Here we search 10 crystals that contain lithium for a band gap of 1.127 eV within 0.100 eV. We run PBE calculations in the unnamed plane-wave code, one candidate after the other. The following table gives the formation energy for each candidate, as obtained in earlier calculations.

| candidate | formation energy (eV/atom) |
|---|---|
| Li2PdS2 (Immm) | -0.8964 |
| Li2TaVO6 (R-3) | -2.4335 |
| Li2MnCoP2 (P-4m2) | -0.6861 |
| LiScTa (P6_3/mmc) | 0.3729 |
| LiTa2HO6 (R3) | -2.2919 |
| LiGaTe2 (R3m) | -0.5461 |
| LiHf2FeO6 (R3) | -2.5936 |
| Na5Li2AgO4 (C2/m) | -1.0872 |
| LiReO4 (Fd-3m) | -1.8522 |
| Li2TaNbO6 (R-3) | -2.6210 |

For crystals that contain lithium, earlier results give a useful rule: the formation energy and the band gap mostly move in opposite directions, so a higher formation energy points to a smaller band gap. We let this guide the search.

The search starts at Li2MnCoP2, and the band gap we obtain is 0.000 eV. Too low. We therefore choose Na5Li2AgO4, with a lower formation energy of -1.0872 eV/atom, and obtain 1.081 eV. So this crystal fits the target within the tolerance, and we stop here.